This brief searches 10 crystals of two elements for a maximum zone-centre phonon frequency without LO shift of 398.25 cm⁻¹ within 9.00 cm⁻¹. Candidates are calculated one by one with PET-OMAD-S in UPET 0.3.1.

For each candidate, the mean nearest-neighbour distance from earlier calculations is as follows.

```
candidate    structure  mean nearest-neighbour distance (Å)
NaCl         rock salt                                 2.81
TiB               Pnma                                 2.07
NbP            WC type                                 2.53
LiCu2        CdI2 type                                 2.54
CuRu              R-3m                                 2.61
CdSe       zinc blende                                 2.63
YAu2            I4/mmm                                 2.98
AgPt             P-3m1                                 2.76
Ag5Pt3            R-3m                                 2.80
Al2In           I4/mmm                                 2.89
```

For crystals of two elements, earlier data link a larger mean nearest-neighbour distance to a lower maximum zone-centre phonon frequency without LO shift in most cases, and this steers the selection. First comes TiB. Its maximum zone-centre phonon frequency without LO shift is 755.94 cm⁻¹. As the value is above the target, LiCu2 is chosen next for its larger mean nearest-neighbour distance of 2.54 Å. It yields 402.12 cm⁻¹. The search ends with this crystal, which meets the target after two runs.